Computational search for a given refractive index in crystals of space group F-43m

PBEsol calculations in VASP are used to identify, among 12 crystals of space group F-43m, a crystal whose refractive index equals 1.66 within 0.03. One candidate is calculated at a time. Earlier calculations provide the minimum direct gap of every candidate, and these values are collected below.

```
candidate    minimum direct gap (eV)
Si5GeN8                         3.47
HfSnO4                          3.83
LiLaHfTiO6                      2.41
MgZnAl4O8                       4.42
CsRbLiInCl6                     2.91
KCaZrTaO6                       2.69
SiGe6O8                         2.45
CaLaTiAlO6                      2.87
KNaGeF6                         5.95
TiCO4                           3.82
BaSrMgTeO6                      2.27
NaBH4                           6.66
```

Earlier results for crystals of space group F-43m show that a larger minimum direct gap mostly goes with a lower refractive index, and this trend is used to guide the choice of candidates. The search begins with BaSrMgTeO6, for which a refractive index of 1.98 is calculated. Since this result is too high, a crystal with a larger minimum direct gap is selected next: Si5GeN8, with 3.47 eV, which gives 2.34. Against the rule of thumb, Si5GeN8 gives a value further from the target. The minimum direct gap is therefore not the only relevant factor, and further candidates are examined. A larger minimum direct gap is sought next because the value is too high, and NaBH4, with a minimum direct gap of 6.66 eV, gives 1.64. This result is within the tolerance, so this crystal was identified as the one sought.